Calculations with PBEsol in VASP were used to find the biaxial strain in the (001) plane at which the volume per atom of NaBr (rock salt) is 24.864 Å³, within 0.070 Å³. There are no runs outside -3.6, -2.4, -1.2 and 0 %, so intermediate settings cannot be checked.

The initial calculation at 0 % gives 25.876 Å³. The value so far is too high. Since stretching a crystal usually gives it more volume, the next setting to try is -2.4 %, which gives 24.894 Å³. That is close enough to 24.864 Å³ to be within the tolerance, so no further runs are needed.